The question is this. At what isotropic strain does the minimum direct gap of Al2CdS4 (I-4) reach 2.79 eV, within 0.02 eV? We answer it with PBEsol calculations in the unnamed plane-wave code. Only a fixed set of settings is allowed: 0, +0.75, +1.5, +2.25 and +3 %.

Run one, at 0 %, returns 2.87 eV.

Starting at an extreme setting gave a value that was too high. Only one direction is now open. The next run uses +0.75 % and returns 2.80 eV.

That is close enough to 2.79 eV. The search stops after two runs.